For YSc3O6 (R3), we vary the biaxial strain in the (11-20) plane until the band gap matches 4.161 eV to within 0.020 eV, calculated with PBE in SIESTA. Calculations are available only at 0, +1.5, +3 and +4.5 %.

The first run, at 0 %, gives 4.275 eV. The first run used a setting at one end of the available range and gave a value above the target, so only settings on one side remain. The next run, at +3 %, gives 4.066 eV. Linear estimation from the two latest runs gives about +1.6 %. The nearest available setting is +1.5 %, which returns 4.174 eV. This value falls inside the tolerance, which concludes the search.